The isotropic strain at which the shortest interatomic distance of MnTlBr3 (cubic perovskite) reaches 2.792 Å, within 0.003 Å, is sought by calculations with r2SCAN in the unnamed code. Runs are possible only at the following settings: -3.18, 0, +4.8 and +5.38 %.

A value of 2.655 Å results from the initial run at 0 %. Because stretching the lattice lengthens the bonds, and the value so far is too low, the search was moved to +5.38 %. A value of 2.798 Å was found. A run at +4.8 % follows, as the target lies between the results at 0 % and +5.38 %. The value obtained is 2.782 Å. Neither +4.8 % nor +5.38 % gives a result within the tolerance, although the target of 2.792 Å lies between them and no setting exists between the two. The best of them is +5.38 %, at 2.798 Å. A straight line between their results meets 2.792 Å at about +5.16 %.